Which of 12 crystals that contain gallium has a minimum direct gap of 1.913 eV, within 0.100 eV? The minimum direct gap is calculated for one candidate at a time, with r2SCANh in VASP. The geometries come from an earlier relaxation with LDA. The table lists the candidates with their known mean atomic mass.

```
candidate    structure  mean atomic mass (u)
Lu2ScGaO6        P-6m2                  56.1
La2AlGaO6       P4/mmm                  47.1
Ga2O3            P-3m1                  37.5
La2GaInO6       P4/mmm                  55.8
ScGaIn2O6           R3                  44.0
GaIn2BiO6           R3                  60.4
GaInAs2           P3m1                  83.6
Ga5InBi3As3       P3m1                 109.6
AlGaIn2O6           R3                  42.2
LuGaIn2O6           R3                  57.0
GaInP2            P3m1                  61.6
Ga5InAs3P3        P3m1                  65.1
```

The search was guided by earlier results for crystals that contain gallium. In these, the minimum direct gap is mostly smaller where the mean atomic mass is higher. The first calculation, for Ga5InAs3P3, gives 1.192 eV. The result is below the target. So the next candidate has a lower mean atomic mass: Lu2ScGaO6, at 56.1 u. It gives 4.430 eV. From the last two results, a linear estimate gives a mean atomic mass of about 63.1 u. The next candidate is GaInP2, with 61.6 u. It gives 1.849 eV. This crystal is the one sought. The search needed three runs in total.